# Finding a crystal with a chosen maximum zone-centre phonon frequency without LO shift among crystals with the Heusler structure that contain indium

Search over 15 crystals with the Heusler structure that contain indium for a maximum zone-centre phonon frequency without LO shift of 100 cm⁻¹, within 9 cm⁻¹. One PET-OMat-S calculation per candidate, run in UPET.

Known mean atomic mass of each candidate:

```
candidate  mean atomic mass (u)
LiIn2Ru                    84.4
MnInNi2                    71.8
Li2LaIn                    66.9
Ta2InMo                   143.2
InNi2Sn                    87.7
Sr2LuIn                   116.3
MgInNi2                    64.1
InFeCo2                    72.1
In2NiAg                    99.1
InNi2Ag                    85.0
Li2InCu                    48.1
InAg2Au                   131.9
MgInPd2                    88.0
Sr2SmIn                   110.1
Sr2LaIn                   107.2
```

The choice of candidates follows a trend seen earlier for crystals with the Heusler structure that contain indium. Those with a higher mean atomic mass mostly have a lower maximum zone-centre phonon frequency without LO shift.

Run 1, In2NiAg: 131 cm⁻¹.

Above target. Next is Sr2LaIn, with a higher mean atomic mass of 107.2 u: 95 cm⁻¹.

The result is close enough to 100 cm⁻¹, and the search ends with this crystal.